Runs in LAMMPS with EAM are used to find the thickness of a film with (100) faces at which the mean nearest-neighbour distance of TaW (Cmmm) comes to 2.7529 Å, to within 0.0005 Å. The available settings are 4.8, 8, 11.2 and 14.4 Å, and no others.

The first run, at 11.2 Å, gives 2.7598 Å. Too high. The direction is not yet known, so a second run is made at 14.4 Å. It gives 2.7659 Å. That moved away from the target, so the search turns back to 8 Å. It gives 2.7539 Å. The last step went the right way but not far enough. Next is 4.8 Å, which gives 2.7526 Å. That meets the target of 2.7529 Å within the tolerance, so no further runs are needed.